### Search over strain along [001] under uniaxial stress for the transverse strain of HfWO4 (P4/mmm)

This search looks for the strain along [001] under uniaxial stress at which the transverse strain of HfWO4 (P4/mmm) comes to 0.141 %, to within 0.030 %. PBEsol calculations, run in Quantum ESPRESSO 7.5. Only -1.5, -0.75, +0.75 and +1.5 % are open for calculation.

Starting at -1.5 %: 0.273 %.

As a crystal that is stretched in one direction usually shrinks across it, a value that is too high calls for a step toward -0.75 %. That run gives 0.138 %. Close enough to the target of 0.141 %. Search finished.